Tuning CaTi2PbO6 (P4/mmm) to a chosen lattice parameter a by varying the pressure

For CaTi2PbO6 (P4/mmm), we look for the pressure at which the lattice parameter a comes to 5.456 Å within 0.003 Å. All runs use PBEsol and are done in VASP. Runs can be done at 0, 2, 4 and 8 GPa, but not at any setting in between or beyond.

At 8 GPa, the first result is 5.424 Å. The value we have is too low, and we know that pressure usually shortens the lattice parameters. That points us to 2 GPa. This run gives 5.475 Å. From a straight line through the two latest results, the target should be reached at about 4.2 GPa. Running at 4 GPa, the nearest option, gives 5.457 Å. That is close enough to the target of 5.456 Å, so the search ends after three runs.

Here is the full list of runs, kept in the order in which we made them.

```
pressure (GPa)  a (Å)
8               5.424
2               5.475
4               5.457
```